# The maximum zone-centre phonon frequency without LO shift of Pb3TeSe2 (P-3m1) versus the biaxial strain in the (0001) plane, and where it meets the target

Which biaxial strain in the (0001) plane brings the maximum zone-centre phonon frequency without LO shift of Pb3TeSe2 (P-3m1) to 139.1 cm⁻¹, give or take 0.4 cm⁻¹? The calculations below, done with PW91 in VASP 6.6.1, settle it. Settings other than -1.5, -0.75, 0, +0.75 and +1.5 % could not be run, so only those values are covered.

I began at 0 % and got 138.3 cm⁻¹. The result falls short, but one point can't tell which way to move. At -1.5 %, the second run gives 142.6 cm⁻¹.

Between -1.5 % and 0 % the target is crossed, so -0.75 % comes next. That gives 140.5 cm⁻¹. Neither -0.75 % nor 0 % gets within tolerance, although 139.1 cm⁻¹ lies between their results and no setting sits between them. Best of the two is 0 % with 138.3 cm⁻¹. Linear interpolation suggests the target corresponds to about -0.27 %.